At which strain along [001] under uniaxial stress does ZrTiCu2 (Cm) have a maximum atomic spin moment of 0.013 μB, to within 0.002 μB? We address this with PBEsol calculations in Quantum ESPRESSO. Only the settings -0.5, 0, +0.5 and +1 % were available for the runs.

A first calculation at −0.5 % returns 0.271 μB. Since the first setting lies at one end of the range, a result that is too high leaves only one side open. The search moves to 0 %. This run gives 0.175 μB. A straight line through the last two runs reaches the target at about +0.84 %. The nearest available setting is +1 %. It gives 0.007 μB. The runs at 0 % and +1 % lie on opposite sides of the target. The next setting, +0.5 %, lies between them. It yields 0.013 μB. The result falls within the tolerance. In total, the search took four runs.